Looking among 12 crystals of space group Pm-3m that contain nitrogen for a maximum atomic spin moment of 2.083 μB within 0.100 μB. Maximum atomic spin moment is calculated for one candidate at a time, with r2SCAN in VASP. The mean nearest-neighbour distance of each candidate is known from earlier calculations.

```
candidate  mean nearest-neighbour distance (Å)
CdCo3N                                  2.0719
Co4N                                    2.0076
Fe3RhN                                  2.0801
Hf3CrN4                                 2.2323
Mn3PdN                                  2.1658
Ni4N                                    2.0013
Zr3VN4                                  2.2632
TiCr3N4                                 2.0960
Fe3PdN                                  2.0865
Fe3NiN                                  2.0429
Gd3InN                                  2.6398
HfCr3N4                                 2.1469
```

For crystals of space group Pm-3m that contain nitrogen, earlier results link a larger mean nearest-neighbour distance mostly to a larger maximum atomic spin moment, which guides the next choice.

First candidate: Mn3PdN, maximum atomic spin moment 3.706 μB. To bring the result down, Co4N was tried, having a smaller mean nearest-neighbour distance of 2.0076 Å. It gives 2.085 μB. This crystal lies within tolerance of the target, and the search is complete.